# Searching among crystals of space group I-4m2 for a target Debye temperature

The task is to find, among 12 crystals of space group I-4m2, a crystal with a Debye temperature of 290.32 K, within 10.00 K. Candidates are calculated one after another with PBEsol in VASP 6.6.1. For each candidate, the volume per atom has already been calculated. These values are collected in the following table.

```
candidate   volume per atom (Å³)
GaB2P3                     14.07
In2CuAsTe2                 29.19
LaLuV2O8                   13.66
Be2Cd3TeS4                 21.58
LuScP2O8                   10.97
Ga3As2P                    21.80
Zn2HgSe2S                  23.28
KLiHgTe2                   30.01
SiGeSn2O8                  11.11
SrTiNiAs2                  19.62
Mg2HgSe2S                  25.75
ZnCd2Se3                   26.18
```

The choice is guided by earlier results for crystals of space group I-4m2, which show that those with a larger volume per atom mostly have a lower Debye temperature.

Starting with GaB2P3, the Debye temperature is found to be 718.50 K. Since the value lies above the target, KLiHgTe2 follows, with its larger volume per atom of 30.01 Å³. It yields 130.63 K. A straight line through the last two results puts the target at a volume per atom of about 25.68 Å³. Of the remaining candidates, Mg2HgSe2S comes nearest (25.75 Å³), and it gives 204.06 K. A linear estimate from the last two results suggests a volume per atom of about 20.75 Å³. The closest remaining candidate is Be2Cd3TeS4, at 21.58 Å³, which yields 239.00 K. Too low. We move to a smaller volume per atom and take SrTiNiAs2, whose volume per atom is 19.62 Å³. The result is 289.40 K. This agrees with the target of 290.32 K within the tolerance, which identifies the crystal sought after five runs.